To find the biaxial strain in the (001) plane at which Na9Ga4 (Cmcm) has a density of 2.47 g/cm³, within 0.01 g/cm³, a series of r2SCAN calculations was run in the unnamed plane-wave code. Only the settings -4.5, -3, -1.5 and 0 % were available for the runs.

We start at -4.5 %, where the calculation yields 2.58 g/cm³. At this point the result is too high. It is known that stretching a crystal usually lowers its density. This points the search toward -3 %, where the value is 2.53 g/cm³.

A linear estimate from the last two results places the target near -1.2 %, so the next run is at -1.5 %, the closest available setting. It yields 2.47 g/cm³. The result lies within the tolerance, and the search is complete after three runs.

Each run mentioned above appears in the table that follows, in the order in which it was performed.

| strain (%) | density (g/cm³) |
|---|---|
| -4.5 | 2.58 |
| -3 | 2.53 |
| -1.5 | 2.47 |